# Finding a target ionisation energy among films that contain indium

Among 9 films that contain indium, one with an ionisation energy of 4.56 eV (tolerance 0.03 eV) is wanted. Candidates are calculated singly with PBE in SIESTA. Before these calculations, all structures had been relaxed with PBEsol.

The table lists the band gap of each candidate, taken from earlier calculations.

```
candidate	crystal structure	film	band gap (eV)
ScGa2InO6(10-10)	P-3m1	5.7 Å	2.164
In2SbAs(11-20)	R3m	8.9 Å	0.879
In3As2P(11-20)	P3m1	6.4 Å	0.511
Ga3InAs4(010)	Cm	4.1 Å	1.844
AlGaIn2As4(010)	Cm	6.2 Å	0.378
Al2Ga2InSb5(11-20)	R3m	8.8 Å	0.727
GaInSbP(11-20)	P3m1	8.4 Å	1.013
Ga2InN3(110)	–	10 Å, In at the surface	0.285
Ga2InP3(010)	Imm2	17.7 Å	0.864
```

Among films that contain indium, a larger band gap has mostly gone with a higher ionisation energy in earlier results. The search uses this to pick candidates.

The search begins with GaInSbP(11-20), whose ionisation energy is 4.71 eV. Above the target, so the search turns to a smaller band gap. Ga2InP3(010), at 0.864 eV, yields 5.11 eV. Contrary to the rule of thumb, Ga2InP3(010) moved the result away from the target. The band gap alone does not decide. Since the value is too high, we choose Ga2InN3(110), whose band gap is smaller at 0.285 eV. The result is 4.54 eV. With this result, the sought crystal is found and the search is complete.